## Tuning the density of Mg2PCl (P-6m2) through the share of Cl replaced by Br

The share of Cl replaced by Br is varied until the density of Mg2PCl (P-6m2) lies within 0.04 g/cm³ of 2.53 g/cm³. The density is obtained with PET-OMAD-S+D3(BJ) in UPET. Only the settings 0, 33.3, 66.7 and 100 % are available for calculation.

At 0 %, the first run yields 2.21 g/cm³.

A value that is too low at the end of the range leaves only one direction open. This was the case for the first run. The next run used 33.3 %. The calculation gave 2.44 g/cm³.

The direction was right, but the step was short. At 66.7 %, further on, the result is 2.65 g/cm³.

The search stops at the neighbouring settings 33.3 % and 66.7 %. The target of 2.53 g/cm³ lies between the two results. Neither of them is within the tolerance. We report 33.3 % as the closest, with 2.44 g/cm³. A straight-line estimate between the two gives about 48 %.

The table below summarizes the runs described above in their original sequence.

| share replaced (%) | density (g/cm³) |
|---|---|
| 0 | 2.21 |
| 33.3 | 2.44 |
| 66.7 | 2.65 |